This section locates the biaxial strain in the (0001) plane at which the calculated density of TaCo6W (P-6m2) equals 13.610 g/cm³, within 0.020 g/cm³. All runs use LDA in VASP 6.6.1. Only the settings -0.75, 0, +0.75 and +1.5 % are admissible for the calculations.

The search begins at 0 %, with a result of 13.478 g/cm³. -0.75 % is chosen next because the value is too low and stretching a crystal usually lowers its density. This run gives 13.615 g/cm³. This meets the target: at -0.75 %, the result is 13.615 g/cm³, after two runs. An interpolation between runs gives about -0.723 % for exactly 13.610 g/cm³.